Setting biaxial strain in the (001) plane so that Sn6Te2Se3S (C2/m) has the wanted mean nearest-neighbour distance

Question: at which biaxial strain in the (001) plane does the mean nearest-neighbour distance of Sn6Te2Se3S (C2/m) reach 3.0191 Å, within 0.0020 Å? Answered with PET-OMat-S calculations in UPET 0.3.1. Only the settings -2.4, -1.2, 0, +1.2 and +2.4 % are open for runs.

Initial setting 0 % gives 3.0061 Å. The last result is too low, and stretching a crystal usually moves its atoms apart. The next run therefore uses +1.2 % and gives 3.0194 Å. This is within the tolerance, so the search ends. Between the runs, an interpolation puts exactly 3.0191 Å at about +1.17 %.